Which of 11 crystals that contain nickel has a formation energy of -1.2445 eV/atom, within 0.0300 eV/atom? I calculated the formation energy with PBEsol in GPAW, one candidate at a time.

The table below lists the mean nearest-neighbour distance for every candidate, taken from earlier calculations.

| candidate | structure | mean nearest-neighbour distance (Å) |
|---|---|---|
| NiSnBi2O6 | R3 | 2.099 |
| ScNi2Ge2 | I4/mmm | 2.441 |
| NiBi2 | P31m | 2.638 |
| NiAuSnBi | P3m1 | 2.652 |
| NiPt2IrSi4 | Pm | 2.371 |
| CoNiSn2 | P-3m1 | 2.555 |
| TiNi3 | Cu3Au type | 2.518 |
| Co2NiMo2Si4 | P3m1 | 2.319 |
| NiPtMo | Imm2 | 2.620 |
| Ni2RuSn | Heusler | 2.585 |
| Ni2Ir3RuSi3 | P3m1 | 2.354 |

In earlier results for crystals that contain nickel, a larger mean nearest-neighbour distance is mostly paired with a higher formation energy. I used that pattern to decide which candidate to try.

I began with TiNi3 and got -0.4976 eV/atom. The result is above the target, so I picked NiSnBi2O6, whose mean nearest-neighbour distance is smaller at 2.099 Å. It gives -1.2394 eV/atom. That meets the target of -1.2445 eV/atom, so this crystal is the one.